Using PBEsol in VASP, I looked for the biaxial strain in the (100) plane that brings the strain normal to the plane of V2FeRu (P4/mmm) to -1.7 %, to within 0.2 %. I should say that runs are possible at -1.6, -0.8, +0.8 and +1.6 % and at nothing in between.

The first run was at -1.6 %, with a result of 1.9 %. The value so far is too high. Since a crystal that is stretched in a plane usually gets thinner across it, the next setting belongs on the side that corrects this, so I tried -0.8 %, which gives 0.9 %. The linear estimate from the two latest runs is about +1.28 %. At +1.6 %, the nearest setting available, the result was -1.6 %. This result is close enough to -1.7 %, so no further runs are needed. The search took three runs in total.